Search among crystals of space group Cm for a target effective hole mass

Target: an effective hole mass of 0.33 mₑ, within 0.02 mₑ. Candidates: 13 crystals of space group Cm. Each is calculated with r2SCAN+D3(BJ) in VASP, one at a time.

The table below lists the minimum direct gap of each candidate from earlier calculations.

| candidate | minimum direct gap (eV) |
|---|---|
| Mo4Se7S | 1.485 |
| In6Te2Se3S | 0.835 |
| Sb4Te2Se3S | 0.611 |
| Ga2In2SeS3 | 1.415 |
| BiSb3Te2Se4 | 0.684 |
| Ga3In3Te2Se4 | 0.904 |
| In4TeSeS2 | 1.004 |
| ZrHfSe2S2 | 0.940 |
| Ga3In3TeSe5 | 0.980 |
| Sb6Te4Se4S | 0.372 |
| Al6Se5S | 1.683 |
| ZrSn2Se3S3 | 1.023 |
| W2MoSe3S3 | 1.661 |

For crystals of space group Cm, a larger minimum direct gap mostly goes with a larger effective hole mass. The choice of candidate follows this.

The search begins with W2MoSe3S3. The calculated effective hole mass is 0.77 mₑ. This is too high. A crystal with a smaller minimum direct gap is next: In6Te2Se3S, with 0.835 eV. It gives 0.25 mₑ. From a straight line through the last two points, the target lies near a minimum direct gap of 0.962 eV. We take Ga3In3TeSe5, at 0.980 eV, and get 0.26 mₑ. Too low. Next is In4TeSeS2, whose minimum direct gap is larger at 1.004 eV. The result is 0.31 mₑ. This crystal is the one that was looked for.